### Dependence of the density of GaAs (zinc blende) on the biaxial strain in the (110) plane

At which biaxial strain in the (110) plane does the density of GaAs (zinc blende) come to 5.37 g/cm³, within 0.01 g/cm³? I answered this with calculations using bond-order in LAMMPS. Only -1.2, 0, +1.2 and +2.4 % can be used as settings.

The first run, at 0 %, gives 5.29 g/cm³. I found the value to be too low. As stretching a crystal usually lowers its density, the next setting to try was −1.2 %, and it gave 5.37 g/cm³. That is close enough to the target of 5.37 g/cm³, and no further runs were needed.